The aim is to find the strain along [010] under uniaxial stress at which Ge5Te3SeS (Cm) has a volume per atom of 25.88 Å³, within 0.01 Å³. The runs use PBE in GPAW. Runs can be made at 0, +1, +2 and +3 % only.

At 0 %, the first result is 25.69 Å³.

The result so far was too low. Since stretching a crystal usually gives it more volume, the next run used +2 %. It gave 25.88 Å³.

The value is within the tolerance of the target, so the search stopped.